## Finding the right biaxial strain in the (10-10) plane for a target in-plane stress in TiVCrN3 (P3m1)

At which biaxial strain in the (10-10) plane does the in-plane stress of TiVCrN3 (P3m1) come to 8.11 GPa, within 0.80 GPa? I tried to answer this with PBE calculations in VASP 6.6.1. I could only run the calculations at -1.6, -0.8, +0.8 and +1.6 %, so the answer has to come from those settings.

I began with +0.8 %, which gives 4.12 GPa.

So far the value was too low. It is well established that more stretching needs more tensile stress, so the next setting to try was +1.6 %, and it gave 8.04 GPa.

This is within the tolerance, so the search is over.